## Finding the biaxial strain in the (100) plane at which SiGeO4 (P2_1) reaches a target volume per atom

We want a volume per atom of 14.5 Å³ for SiGeO4 (P2_1), within 0.1 Å³. The setting to change is the biaxial strain in the (100) plane. All runs are PBE calculations in VASP. Only a fixed set of settings can be used. These are -3.6, -2.4, -1.2 and 0 %.

The first setting is 0 %. It gives 15.5 Å³.

The last run gives a value that is too high. The next setting follows from the fact that stretching a crystal usually gives it more volume. It is -1.2 %, and it gives 15.1 Å³.

The step helped, but too little. A run further on, at -2.4 %, gives 14.8 Å³.

A linear estimate puts the target at about -3.6 %. We choose the nearest setting, -3.6 %. The run gives 14.5 Å³.

The value matches 14.5 Å³ within the tolerance, and no further run is needed.